To locate the biaxial strain in the (0001) plane at which SnPbO2 (R3m) attains an in-plane stress of -5.0 GPa within 0.4 GPa, we performed PET-MAD-S 1.6 calculations in UPET 0.3.1 at several settings. Within the present set of calculations, the setting can take only the values -3, -1.5, +1.5 and +3 %, and values in between are not accessible.

The first run, at -1.5 %, gives -2.5 GPa. As the current result is too high and more stretching needs more tensile stress, the search continues on the side this indicates, with -3 %. That run gives -4.9 GPa. This lies within the tolerance around the target of -5.0 GPa, so the search ends here after two runs.